### Rb2Se (antifluorite): the pressure needed for a wanted volume per atom

At which pressure does the volume per atom of Rb2Se (antifluorite) reach 39.6 Å³, within 0.2 Å³? I answer this with PBEsol calculations in GPAW. Runs are available at 0, 0.5, 1 and 2 GPa and at no other settings.

The first run, at 0 GPa, gives 41.7 Å³. My current result is too high, and pressure lowers the volume per atom. I therefore chose 0.5 GPa and obtained 40.5 Å³. Fitting a straight line to the last two runs, I expect the target near 0.87 GPa. The run at 1 GPa, the nearest option, gives 39.5 Å³. This result lies within the tolerance of the target, and I stop after three runs.